Search over share of Zr replaced by Ti for a specified static permittivity of ZrZnN2 (P3m1)

This entry records a search for the share of Zr replaced by Ti at which ZrZnN2 (P3m1) has a static permittivity of 46.3, to within 3.0. All runs use PBEsol in the unnamed plane-wave code. Only the settings 0, 33.3, 66.7 and 100 % were available for the calculations.

The initial run at 33.3 % returned 52.8. As the value is too high and the direction is not yet known, a second point was calculated at 0 %. The result was 35.7. The target of 46.3 is bracketed by the results for 0 % and 33.3 %, which are neighbours among the available settings. Both miss the tolerance, so no setting is accepted. The result for 33.3 % is the closest, at 52.8. By linear interpolation the target would be reached at about 21 %.